The aim was to find the biaxial strain in the (010) plane that brings the density of ScNbSi2 (Pmn2_1) to 4.77 g/cm³, within 0.01 g/cm³. I calculated it with PET-MAD-S 1.6 in UPET. My runs can be set up at -2.4, -1.2, 0, +1.2 and +2.4 % and nowhere else.

I started at 0 %, which gives 4.92 g/cm³.

So far the value is too high. Since stretching a crystal usually lowers its density, I moved to +2.4 %, which gives 4.77 g/cm³. The result meets the target of 4.77 g/cm³ within the tolerance, so the search ends after two runs.